At which pressure does the density of Au2S (Pn-3m) reach 10.43 g/cm³, within 0.04 g/cm³? Calculations with SevenNet-0+D3(BJ) in SevenNet answer this. Only the settings 0, 1.5, 3 and 6 GPa are available for the runs, so the answer has to be one of these.

The first run, at 0 GPa, gives 9.69 g/cm³. The value so far is too low. Since pressure raises the density, the next setting to try is 3 GPa, which gives 10.10 g/cm³. The linear estimate from the last two runs is about 5.4 GPa. The closest setting we can use is 6 GPa, and there the result is 10.41 g/cm³. The search is therefore complete after three runs, with the result within the tolerance.